The task was to determine at which pressure MgSe (rock salt) has a minimum direct gap of 4.67 eV to within 0.10 eV. I answered it with PBEsol runs in the unnamed plane-wave code. Only the settings -2, -1, 0, 0.9, 2.1, 4.5, 9, 15, 22.5 and 30 GPa are open to me for calculations.

Starting point: 2.1 GPa, result 2.71 eV. With the value too low and only one run done, I chose −2 GPa as a probe. It gave 2.29 eV. From a straight line through the last two runs I expected the target near 21.23 GPa. The run at 22.5 GPa, the nearest setting, gave 4.22 eV. A straight line through the last two runs reaches the target at about 28.21 GPa. The nearest available setting is 30 GPa, which gave 4.66 eV. The result lies within the tolerance of the target, so no further runs are needed.

All of the runs above are summarized in the following table, in chronological order.

```
pressure (GPa)	minimum direct gap (eV)
2.1	2.71
-2	2.29
22.5	4.22
30	4.66
```